### Finding the biaxial strain in the (0001) plane that gives Ti (hcp) a chosen c-axis Drude plasma energy

We look for the biaxial strain in the (0001) plane at which the c-axis Drude plasma energy of Ti (hcp) reaches 4.08 eV, within 0.02 eV, using PBEsol in the unnamed plane-wave code. Any run has to use one of -1.5, 0, +1.5 and +3 %.

First, at 0 %: 4.02 eV. That is too low, and one run does not show which way to go, so a second run follows at +1.5 %. It gives 3.90 eV. That step went the wrong way, so the next run is at −1.5 %, on the other side. It gives 4.09 eV. Since this falls within the tolerance, no further run is needed.